Finding the strain along [0001] under uniaxial stress that gives AlCuO2 (P6_3/mmc) a target band gap

We look for the strain along [0001] under uniaxial stress that brings the band gap of AlCuO2 (P6_3/mmc) to 2.253 eV, with a tolerance of 0.020 eV. Each run uses PBEsol in Quantum ESPRESSO. Only the settings -4.5, -3, -1.5 and 0 % are available for runs.

Run one uses −1.5 % and returns 2.097 eV. Too low, and with only one point you cannot tell the direction. The next run, at −3 %, gives 2.239 eV. This lies within the tolerance, so the search stops.